# Searching among crystals of two elements for a crystal with a set maximum zone-centre phonon frequency without LO shift

Goal: one of 15 crystals of two elements with a maximum zone-centre phonon frequency without LO shift of 179.8 cm⁻¹, within 20.0 cm⁻¹. Candidates are calculated singly with LDA in GPAW. I start from the known mean atomic mass of the candidates, listed here.

| candidate | structure | mean atomic mass (u) |
|---|---|---|
| RuSi | CsCl type | 64.58 |
| Zr2Au | I4/mmm | 126.47 |
| InBi | zinc blende | 161.90 |
| YMg | CsCl type | 56.61 |
| MoSe2 | R3m | 84.63 |
| Sr2Hg | I4/mmm | 125.28 |
| MgAg | CsCl type | 66.09 |
| CaCu5 | P6/mmm | 59.63 |
| YSn3 | Cu3Au type | 111.26 |
| RuO2 | rutile | 44.36 |
| BN | Fmm2 | 12.41 |
| LuIn3 | Cu3Au type | 129.86 |
| GeAs | rock salt | 73.78 |
| CuPd | CsCl type | 84.98 |
| BaIn3 | Cu3Au type | 120.45 |

For crystals of two elements, earlier results link a higher mean atomic mass to a lower value of maximum zone-centre phonon frequency without LO shift in most cases. I pick candidates with this in mind.

For GeAs, the first candidate, the maximum zone-centre phonon frequency without LO shift comes out as 72.3 cm⁻¹. Since this falls short, the next candidate should have a lower mean atomic mass. I choose CaCu5, at 59.63 u, and get 281.6 cm⁻¹. The straight line through the last two results crosses the target at a mean atomic mass near 66.51 u. The nearest candidate still open is MgAg, with 66.09 u, and its result is 216.2 cm⁻¹. No untried candidate has a mean atomic mass in the window from 66.09 u to 73.78 u, which is where the results and the search rule point. I therefore end the search after three runs. The nearest value came from MgAg: 216.2 cm⁻¹.